The biaxial strain in the (10-10) plane at which AlInCu2O4 (P-3m1) reaches a given in-plane stress

At what biaxial strain in the (10-10) plane does the in-plane stress of AlInCu2O4 (P-3m1) come to -4.86 GPa, within 0.70 GPa? This is answered by calculations with PBEsol, carried out in SIESTA. The settings covered by the runs are -2, -1, +1 and +2 %. No other settings can be checked with this data.

A first run is made at +1 %. It gives 3.20 GPa.

The value so far is too high. Since more stretching needs more tensile stress, the next run uses -2 %, which gives -6.86 GPa.

A linear estimate from the last two runs gives about -1.4 %. The next run is therefore at -1 %, the nearest available setting, and the result is -3.33 GPa.

No setting meets the tolerance. The target of -4.86 GPa lies between the results for -2 % and -1 %, which are neighbouring settings, but neither result is close enough. The closest is -1 %, with -3.33 GPa. A straight line between the two results reaches -4.86 GPa at about -1.4 %.